## Biaxial strain in the (0001) plane required for a target mean nearest-neighbour distance in GaCuS2 (R-3m)

At which biaxial strain in the (0001) plane does the mean nearest-neighbour distance of GaCuS2 (R-3m) come to 2.5111 Å, within 0.0030 Å? Calculations with r2SCAN in VASP answer this. The available settings are limited to -3, -1.5, 0, +1.5 and +3 %, and no runs are possible between or beyond them.

The first run, at 0 %, gives 2.4940 Å.

The value so far is too low. Since stretching a crystal usually moves its atoms apart, the next run moves to +1.5 %, which gives 2.5108 Å. This meets the tolerance, and no further runs are needed.